A search among crystals of space group P4/nmm that contain sulfur for a given density

Which of 14 crystals of space group P4/nmm that contain sulfur reaches a density of 4.073 g/cm³ within 0.200 g/cm³? We answer this by calculating each candidate in turn with PET-MAD-S 1.6 in UPET. The known mean atomic mass of all candidates appears in the table below.

```
candidate	mean atomic mass (u)
NaCuS	40
LaAgSO	74
CsNaS	63
ZrSiS	50
LiLaSO	48
Ge2SeS	64
LaCuSO	63
WS3	70
CuAgS	68
Pb2SeS	131
CuBiSO	80
Sn2SeS	87
HfSiS	80
CsRbSCl6	51
```

The choice follows a trend in earlier results for crystals of space group P4/nmm that contain sulfur: a higher mean atomic mass usually comes with a higher density.

For ZrSiS, the first candidate, we obtain a density of 4.904 g/cm³.

The result exceeds the target. We therefore pick NaCuS, whose mean atomic mass is lower at 40 u, and obtain 3.966 g/cm³.

This crystal meets 4.073 g/cm³, and the search concludes.